Which of 12 crystals of space group P3m1 has a band gap of 2.06 eV, within 0.10 eV? We calculate the band gap for one candidate at a time, using r2SCAN0 in VASP 6.6.1. Before these calculations, the structures had been relaxed with a different method, r2SCAN. The table below gives the known mean atomic mass of every candidate.

```
candidate   mean atomic mass (u)
ScAlBN3                    20.79
GaIn2N3                    56.90
AlIn2N3                    49.77
YAlBN3                     28.12
AlGaInAs3                  72.72
AlGaInSb3                  96.13
Ga6Sb2AsP3                 69.14
MgHg2O3                    78.91
ScIn2N3                    52.77
InB2PN2                    32.57
MgCd2O3                    49.52
Ga5InP6                    54.11
```

Among crystals of space group P3m1, a higher mean atomic mass mostly goes with a smaller band gap. This is known from earlier results. It guided my choice.

The search begins with Ga5InP6. Its band gap is 2.87 eV. The result is above the target. The next candidate should have a higher mean atomic mass. We choose AlGaInAs3, at 72.72 u. It gives 1.92 eV. From the last two results, a straight line suggests a mean atomic mass near 69.98 u. We take Ga6Sb2AsP3, whose mean atomic mass is 69.14 u. The result is 1.20 eV. With Ga6Sb2AsP3, we got further from the target. This does not fit the rule of thumb. The mean atomic mass is only part of the story. The search continues. Since the result is too low, we look for a lower mean atomic mass. GaIn2N3 has 56.90 u. Its result is 1.99 eV. It meets the target within the tolerance. The search needed four runs to find this crystal.